**A wanted elastic constant C33 among crystals of space group I4/mmm**

Among 10 crystals of space group I4/mmm, we seek one whose elastic constant C33 is 246.98 GPa, to within 20.00 GPa. Runs in MACE with MACE-MPA-0 give the elastic constant C33 candidate by candidate.

From earlier calculations, the candidates have the following mean nearest-neighbour distances:

```
candidate,mean nearest-neighbour distance (Å)
Al2Cu,2.6284
K5Sr2As3,3.3642
NaYBi,3.1086
TaW2,2.7689
Ti4TaC5,2.1572
Fe12PdPt3,2.6337
Mn5Fe3,2.4641
Ta2Ag3,2.8134
Sr4As2O,2.7484
Fe4Ni4Ir,2.5307
```

Among crystals of space group I4/mmm, earlier results show that a larger mean nearest-neighbour distance mostly goes with a lower elastic constant C33. This guides the choice. The first candidate is NaYBi, with an elastic constant C33 of 77.82 GPa. Since the value is too low, we choose Ta2Ag3, whose mean nearest-neighbour distance is smaller at 2.8134 Å. Its result is 156.71 GPa. From a straight line through the last two points, the target falls at a mean nearest-neighbour distance of about 2.4756 Å. We take Mn5Fe3 (2.4641 Å), the nearest one left, and get 264.92 GPa. That is within the tolerance, so this crystal is the one sought. The search stops here.